Out of 11 indium-doped crystals that contain nitrogen, we want one whose change in volume per atom comes to 3.75 %, with a tolerance of 0.10 %. The change in volume per atom is computed with PBEsol in Quantum ESPRESSO, one candidate after another. Here are the distances to the site's neighbours of the candidates, all from earlier calculations.

```
candidate    crystal structure                      defect  mean distance to neighbours (Å)
YGa3N4                    P3m1  In-doped, cell of 32 atoms                            2.142
Sc2GaN3                  P-3m1  In-doped, cell of 24 atoms                            2.271
Si5GeN8                     Pm  In-doped, cell of 28 atoms                            2.000
Si3Ge3N8                  Imm2  In-doped, cell of 28 atoms                            2.141
WMoN2                     P3m1  In-doped, cell of 32 atoms                            2.266
Al2Ga4As3N3               P3m1  In-doped, cell of 36 atoms                            2.284
Ge2SiN4                  I-42d  In-doped, cell of 28 atoms                            2.073
TiMoCN                    P3m1  In-doped, cell of 36 atoms                            2.302
Ba3LiN                P6_3/mmc  In-doped, cell of 30 atoms                            4.035
NbCrMo2N4                P-6m2  In-doped, cell of 32 atoms                            2.218
MgGePb2N4                  I-4  In-doped, cell of 32 atoms                            2.153
```

For indium-doped crystals that contain nitrogen, earlier results suggest that the distance to the site's neighbours and the change in volume per atom move in opposite directions: a larger distance to the site's neighbours mostly means a smaller change in volume per atom. The choice of candidate follows this rule.

First we calculate In-doped Sc2GaN3 and get 1.11 %. That is too low, so we move to a crystal with a smaller distance to the site's neighbours: In-doped Ge2SiN4, at 2.073 Å. It gives 3.16 %. Fitting a straight line to the last two results gives a distance to the site's neighbours of about 2.016 Å. The best match left is In-doped Si5GeN8 (2.000 Å), which comes out at 4.99 %. After three runs, the search ends without a match. Going by the results so far and the rule we used to choose candidates, the crystal we want should have a distance to the site's neighbours between 2.000 Å and 2.073 Å, but none of the untried candidates falls in that range. The closest result was the one for In-doped Ge2SiN4, at 3.16 %.